The question here is at which pressure the density of Ge2TeS (P4/mmm) reaches 5.300 g/cm³, within 0.030 g/cm³. Calculations with PBE in GPAW 26.7.0 are used to answer it. Calculations are available only at the following settings: 0, 1.5, 3 and 6 GPa.

A first calculation at 6 GPa yields 5.829 g/cm³. With the result too high, we can rely on a simple physical fact: pressure raises the density. The setting that this suggests next is 3 GPa, and it gives 5.590 g/cm³. A straight line through the last two runs reaches the target at about −0.6 GPa. The nearest available setting is 0 GPa, which gives 5.317 g/cm³. That is close enough to the target of 5.300 g/cm³, and the search stops.

The following table gathers the runs described in this section, arranged in the order in which they were performed.

| pressure (GPa) | density (g/cm³) |
|---|---|
| 6 | 5.829 |
| 3 | 5.590 |
| 0 | 5.317 |